I ask at which thickness of a film with (0001) faces the mean nearest-neighbour distance of MoSiSn (P3_212) reaches 2.5571 Å, within 0.0007 Å, and answer it with PBEsol calculations in the unnamed code. The available settings are limited to 4.7, 7, 9.3 and 11.7 Å. No other settings can be run.

The first run, at 4.7 Å, gives 2.5543 Å. I began at an extreme setting, and the value came out too low. That leaves the settings on a single side, and of these I take 9.3 Å next. The result is 2.5573 Å. This is within the tolerance, so I stop here.